Here is our question. Which of 11 crystals of three elements has a maximum instantaneous d-shell moment of 1.83 μB, within 0.09 μB? We calculate the maximum instantaneous d-shell moment for one candidate at a time, using PBEsol+DMFT in w2dynamics. The structures used here were not relaxed with the same method. They were relaxed beforehand with PBEsol. The calculations assume a paramagnet at 600 K.

The next table shows one known value per candidate. It is the maximum lasting d-shell moment, taken from earlier calculations.

```json
[
  {"candidate": "V2ZnO6", "structure": "C2", "max. lasting moment of a d shell (μB)": 0.060},
  {"candidate": "CaMn2Bi2", "structure": "P-3m1", "max. lasting moment of a d shell (μB)": 3.856},
  {"candidate": "MnAlPt", "structure": "P6_3/mmc", "max. lasting moment of a d shell (μB)": 3.475},
  {"candidate": "Nb2AlN", "structure": "R-3m", "max. lasting moment of a d shell (μB)": 0.119},
  {"candidate": "Co3InN", "structure": "Pm-3m", "max. lasting moment of a d shell (μB)": 0.508},
  {"candidate": "Mn4Co3Pt", "structure": "P4/mmm", "max. lasting moment of a d shell (μB)": 3.530},
  {"candidate": "VGaCo2", "structure": "Heusler", "max. lasting moment of a d shell (μB)": 0.566},
  {"candidate": "Mg2NiTe3", "structure": "P6_322", "max. lasting moment of a d shell (μB)": 0.373},
  {"candidate": "CrPdPt2", "structure": "P4/mmm", "max. lasting moment of a d shell (μB)": 3.521},
  {"candidate": "Sc2CoSn", "structure": "P4/mmm", "max. lasting moment of a d shell (μB)": 0.444},
  {"candidate": "MnNiSn", "structure": "P6_3/mmc", "max. lasting moment of a d shell (μB)": 3.233}
]
```

Earlier results for crystals of three elements show a trend. Those with a larger maximum lasting d-shell moment mostly have a larger maximum instantaneous d-shell moment. We use this to guide our choice. The first candidate is Nb2AlN. Its maximum instantaneous d-shell moment comes out as 1.69 μB. The value lies below the target. The next candidate should have a larger maximum lasting d-shell moment. Mg2NiTe3 has 0.373 μB, and it gives 1.03 μB. The result for Mg2NiTe3 moved away from the target. This goes against the rule of thumb. So the maximum lasting d-shell moment is not all that counts. We continue the search. Since that is too low, VGaCo2, with a larger maximum lasting d-shell moment of 0.566 μB, is next. Result: 1.82 μB. This crystal fits. The search is over.